Finding a target effective electron mass among crystals that contain gallium

Question: which of 12 crystals that contain gallium reaches an effective electron mass of 0.430 mₑ, within 0.030 mₑ? Candidates are taken one by one and calculated with SCAN in GPAW 26.7.0. The crystal structures were relaxed beforehand with PBEsol, a different method from the one used for these values.

Earlier calculations give the following values of band gap for the candidates.

| candidate | band gap (eV) |
|---|---|
| Ga2In4As3P3 (Cm) | 0.560 |
| Sc3AlGa4P8 (Fmm2) | 1.415 |
| AlGa2InS6 (R3) | 1.372 |
| NbGaO4 (C2/m) | 4.140 |
| Ga2HgS4 (I-4) | 2.087 |
| GaIn2As2P (Cm) | 0.448 |
| ScGaN2 (P3m1) | 2.597 |
| ScAl3Ga4P8 (Fmm2) | 1.891 |
| Sc2GaInO6 (Cm) | 3.360 |
| AlGaO3 (R3c) | 4.600 |
| Ga3In5Se8 (C2) | 0.674 |
| Ga3AlAs4 (I-42m) | 1.101 |

To choose among the candidates, we use what earlier results show for crystals that contain gallium: a larger band gap mostly comes with a larger effective electron mass.

1. We start with Ga2In4As3P3. Its effective electron mass comes out as 0.046 mₑ.
2. Since the value lies below the target, we take ScAl3Ga4P8, whose band gap is larger at 1.891 eV. Its result is 0.430 mₑ.

So this crystal meets the target 0.430 mₑ, and no further candidates need to be checked.